# Finding the share of Sb replaced by As that gives Al3GaSb4 (Pm) the longitudinal speed of sound we want

Our goal here is a longitudinal speed of sound of 4.42 km/s for Al3GaSb4 (Pm), within 0.05 km/s. We vary the share of Sb replaced by As and calculate each setting with PET-MAD-S 1.6 in UPET. We can only run calculations at 0, 25, 50, 75 and 100 %, so those are the settings we have to work with.

We begin with 100 %, which gives 5.45 km/s. Starting at an end of the range, we get a value that is too high. That leaves one direction to search in. 75 % comes next and gives 5.14 km/s.

We take a linear estimate through the last two runs: about 17 %. The nearest available setting, 25 %, gives 4.64 km/s. If we draw a straight line through the last two points, it reaches the target near 3 %. We run the closest available setting, 0 %, and get 4.43 km/s. That falls inside the tolerance around the target, and we are done after four runs.